## Searching crystals of space group R3m for a target elastic constant C33

Which of 11 crystals of space group R3m has an elastic constant C33 of 158.76 GPa, to within 10.00 GPa? We calculate the elastic constant C33 one candidate at a time with PET-OMat-S in UPET 0.3.1. Here are the mean nearest-neighbour distances of the candidates, from calculations done before.

| candidate | mean nearest-neighbour distance (Å) |
|---|---|
| AlGa3InP5 | 2.40 |
| Y3Sc2Al2N7 | 2.26 |
| Fe2Pt2SnSb | 2.66 |
| Ga5As4P | 2.46 |
| AlGaBi2 | 2.80 |
| Hf2TaNbC2N2 | 2.24 |
| Al2GaBSbAs5 | 2.40 |
| ZrTi2Cr2N5 | 2.11 |
| In7As6P | 2.66 |
| Mn2NiAgSb2 | 2.59 |
| GeSnC3 | 1.83 |

Among crystals of space group R3m, a larger mean nearest-neighbour distance has in earlier results mostly gone with a lower elastic constant C33, and we use this to pick the next candidate.

The search begins with Y3Sc2Al2N7. Its calculated elastic constant C33 is 388.01 GPa. This is too high, so we go to a crystal with a larger mean nearest-neighbour distance: Fe2Pt2SnSb, whose mean nearest-neighbour distance is 2.66 Å. It gives 167.46 GPa. This crystal is the one we were looking for.